### Worked solution: matching the effective hole mass of Mg4ZnSnO6 (P2/m) by choice of pressure

I want the pressure at which Mg4ZnSnO6 (P2/m) has an effective hole mass of 1.56 mₑ, to within 0.01 mₑ. To find it, I run PBEsol+D3(BJ) calculations in SIESTA 5.4.2. I took the crystal structures from earlier relaxations with PBEsol. For the calculations, I am limited to 0, 2, 4 and 6 GPa.

At 4 GPa I obtain 1.62 mₑ. This is too high, and one run does not tell me which way to go, so I try 0 GPa. It gives 1.72 mₑ. A straight line through the last two runs reaches the target at about 6.4 GPa. The nearest available setting is 6 GPa, which gives 1.56 mₑ. That is close enough to the target of 1.56 mₑ, and I stop.

The following table gathers the runs in sequence, from the first to the last.

| pressure (GPa) | hole mass (mₑ) |
|---|---|
| 4 | 1.62 |
| 0 | 1.72 |
| 6 | 1.56 |